### Target effective hole mass within crystals that contain indium

The question is which of 9 crystals that contain indium has an effective hole mass of 2.233 mₑ, within 0.040 mₑ. The effective hole mass is calculated for one candidate at a time with PBEsol in VASP.

Earlier calculations give the band gap of each candidate. The table lists these values.

| candidate | structure | band gap (eV) |
|---|---|---|
| LiIn2CuTe4 | I-4 | 0.64 |
| Y2Sc3Al3InN9 | P31m | 0.96 |
| YV2InO8 | I-4 | 1.99 |
| In2CdSe4 | P-42m | 0.87 |
| AlGaInAs3 | Imm2 | 0.45 |
| Al2GaIn2As5 | Imm2 | 0.51 |
| Al2InB3N6 | P3m1 | 0.71 |
| Al5InAs5P | Pm | 1.08 |
| ScZn2InO5 | P6_3/mmc | 1.59 |

This search draws on earlier results for crystals that contain indium. In those, the effective hole mass was mostly larger when the band gap was larger. The next candidate is chosen accordingly.

First, Al2InB3N6 is calculated. It gives 1.123 mₑ. The result falls short. Next comes Al5InAs5P, with a larger band gap of 1.08 eV. The calculation gives 0.233 mₑ. The result for Al5InAs5P moved away from the target. This runs against the rule of thumb. So the band gap is not all that counts. The search goes on. A result that is too low calls for a larger band gap. The candidate YV2InO8 has 1.99 eV. It yields 2.240 mₑ. This is the crystal sought. The search stops after three runs.